The biaxial strain in the (001) plane at which WMoO5 (Amm2) reaches a chosen density of states near the Fermi level

The task is to find the biaxial strain in the (001) plane at which WMoO5 (Amm2) has a density of states near the Fermi level of 0.45 states/eV per atom, to within 0.01 states/eV per atom. The density of states near the Fermi level is calculated with LDA in SIESTA 5.4.2. We are restricted to runs at 0, +1.2, +2.4 and +3.6 %.

At 0 %, the first calculation gives 0.28 states/eV per atom. Next comes +2.4 %, which gives 0.37 states/eV per atom. It is chosen because the first run, made at the extreme setting, gave a value that was too low, so only settings on the opposite side are left to try. A straight line through the last two runs reaches the target at about +4.5 %. The nearest available setting is +3.6 %, which gives 0.45 states/eV per atom. No more runs are needed, since this result is within the tolerance of the target.